Biaxial strain in the (100) plane required for a target density of MnFeNi2 (Cmmm)

The biaxial strain in the (100) plane is sought at which MnFeNi2 (Cmmm) has a density of 8.451 g/cm³ within 0.020 g/cm³. Each run is a PBEsol calculation in VASP. The accessible settings are limited to -1.2, 0, +1.2 and +2.4 %.

At +1.2 %, the first result is 8.609 g/cm³. With the value too high and given that stretching a crystal usually lowers its density, the next run uses +2.4 %. It gives 8.458 g/cm³. The target 8.451 g/cm³ is met within the tolerance, which ends the search after two runs.